Finding the pressure that gives CdSn3O4 (Pmm2) a target mean nearest-neighbour distance

The task is to find the pressure at which CdSn3O4 (Pmm2) has a mean nearest-neighbour distance of 2.163 Å, to within 0.001 Å. The calculations use r2SCAN+D3(BJ) in VASP 6.6.1. Our choice is restricted to 0, 1.5, 3, 4.5 and 6 GPa, because these are the only settings at which a run can be done.

Our first calculation is at 0 GPa. It gives 2.172 Å.
The value so far is too high. Since pressure usually brings the atoms closer together, the next run uses 3 GPa, which gives 2.157 Å.
A linear estimate from the last two runs puts the target near 1.8 GPa. We run at 1.5 GPa, the closest available setting, and get 2.163 Å.
That is within the tolerance, and the search ends here.

All the runs above appear in the table below, in the order in which they were performed.

| pressure (GPa) | mean nearest-neighbour distance (Å) |
|---|---|
| 0 | 2.172 |
| 3 | 2.157 |
| 1.5 | 2.163 |